Among 11 crystals of space group I-4m2, one with an elastic constant C44 of 16 GPa, to within 1 GPa, is sought. Each candidate is calculated in turn with PET-OMat-S+D3(BJ) in UPET.

Earlier calculations provide the volume per atom of all candidates. They are listed here.

```
candidate,volume per atom (Å³)
ZnHg2Te3,32.709
NbGaO4,12.562
MgCd4TeS4,26.255
Al5As2P3,21.220
Cs5SrCaP3,37.600
Ga3In2Sb5,31.204
Al2InAs2P,23.560
Cd2HgTe3,34.889
Al2InAs2N,19.031
Al2InSbAs2,26.678
GaIn2As3,26.646
```

Earlier results for crystals of space group I-4m2 show that those with a larger volume per atom mostly have a lower elastic constant C44. This trend guided the choice of candidates.

1. A first calculation for Ga3In2Sb5 yields 31 GPa.
2. The result exceeds the target. Cs5SrCaP3, whose volume per atom is larger at 37.600 Å³, follows and gives 9 GPa.
3. A linear estimate from the last two results gives a volume per atom of about 35.565 Å³. Of the remaining candidates, Cd2HgTe3 (34.889 Å³) is closest. It yields 16 GPa.

The search ends with this crystal, which meets the target of 16 GPa after three runs.